The search is for one of 14 crystals that contain selenium with an effective hole mass of 0.893 mₑ, give or take 0.030 mₑ. Each candidate is calculated in turn with LAK in VASP 6.6.1. The crystal structures were relaxed beforehand with r2SCAN+D3(BJ), a different method from the one used for these values. From previous calculations, the candidates have these values of band gap:

| candidate | band gap (eV) |
|---|---|
| ZrHf4Se10 (C2/m) | 0.89 |
| ZrSn3Se8 (P-3m1) | 0.68 |
| Sn2Se3S (P2_1/m) | 1.27 |
| WMoSeS3 (P3m1) | 1.04 |
| Al4TeSeS2 (P3m1) | 1.02 |
| ScSbTe2Se (R3m) | 1.15 |
| Sn3Se4S2 (P3m1) | 1.21 |
| GaInSe2 (R3m) | 1.25 |
| BiSbTe2Se (R3m) | 0.48 |
| ZrPtSn2Se8 (P2/m) | 0.70 |
| SnSeS (P6_3mc) | 1.33 |
| W2TeSe3 (C2/m) | 1.05 |
| Sb2Te2Se (P-1) | 0.33 |
| ZrHfSnSe6 (P3m1) | 0.89 |

Earlier results for crystals that contain selenium offer a useful guide: those with a larger band gap mostly have a larger effective hole mass as well. The first candidate is Al4TeSeS2, with an effective hole mass of 0.309 mₑ. The result is below the target, so we turn to a crystal with a larger band gap, namely Sn2Se3S (1.27 eV), which gives 0.472 mₑ. Since the value falls short, we look for a larger band gap and choose SnSeS, with 1.33 eV. Its result is 0.906 mₑ. This crystal fits the target of 0.893 mₑ, and the search ends here.